A search over strain along [001] under uniaxial stress for a chosen density of Ba2TiVO6 (P4/mmm)

Calculations with r2SCAN in VASP were used to determine at which strain along [001] under uniaxial stress the density of Ba2TiVO6 (P4/mmm) came to 6.215 g/cm³, within 0.004 g/cm³. The calculations were restricted to the settings 0, +1, +2 and +3 %, and no other values were accessible.

Starting at 0 %, the first result was 6.239 g/cm³. At this stage the result was too high. It is known that stretching a crystal usually lowers its density, so the search moved to +2 %. There the value was 6.186 g/cm³. A linear estimate from the last two runs put the target at about +0.9 %, so the next run was made at the nearest available setting, +1 %. It gave 6.214 g/cm³. This was within the tolerance, and the search ended there.